Adjusting pressure to reach a target lattice parameter c for NiAgAsCl (R3m)

PBEsol calculations in SIESTA are used to find the pressure at which NiAgAsCl (R3m) has a lattice parameter c of 22.632 Å, to within 0.010 Å. The available settings are 0, 5, 10 and 20 GPa, and no runs can be made at other values.

Initial setting 0 GPa gives 22.883 Å. The last result is too high, and pressure usually shortens the lattice parameters. The next run therefore uses 10 GPa and gives 22.732 Å.

The last two points put the target near 16.6 GPa on a straight line. Run at 20 GPa, the nearest available, gives 22.636 Å. That lies close enough to the target of 22.632 Å, and the search stops here after three runs.